**Selecting from films with (11-20) faces by electron affinity**

We search among 13 films with (11-20) faces for one with an electron affinity of 3.155 eV within 0.060 eV, computing one candidate after the other with LDA in GPAW. The structures come from a prior relaxation with PBE.

We start from the band gap of the candidates, which earlier calculations provide and the following table shows.

\begin{tabular}{lrrr}
\hline
candidate & crystal structure & film & band gap (eV) \\
\hline
CuAgBr2(11-20) & P3m1 & 6.3 Å & 1.47 \\
GaAlN2(11-20) & P3m1 & 9.5 Å & 2.24 \\
AlGaAsN(11-20) & P3m1 & 3.6 Å & 2.11 \\
AlInP2(11-20) & R3m & 6.1 Å & 0.57 \\
MgCd2Te2Se(11-20) & P3m1 & 9.1 Å & 1.54 \\
BN(11-20) & wurtzite & 11.5 Å & 3.87 \\
ZnHg2SeS2(11-20) & P3m1 & 4.2 Å & 1.61 \\
AgInTe2(11-20) & R3m & 7.0 Å & 0.46 \\
Mg3TeSeS(11-20) & P3m1 & 8.6 Å & 2.14 \\
GaInSbP(11-20) & R3m & 8.6 Å & 0.83 \\
Ca2Zn2SeS3(11-20) & P3m1 & 8.3 Å & 2.24 \\
Sb(11-20) & R-3m & 6.6 Å & 0.34 \\
Ga2PN(11-20) & P3m1 & 7.1 Å & 0.99 \\
\hline
\end{tabular}

Among films with (11-20) faces, a larger band gap mostly goes with a smaller electron affinity, according to earlier results. This guides our choice of candidates.

The first candidate is AlInP2(11-20), and its electron affinity comes out as 4.953 eV.

We need a larger band gap and take BN(11-20), with 3.87 eV. It returns 3.136 eV.

That matches the target 3.155 eV within the tolerance, and the search stops at this crystal after two runs.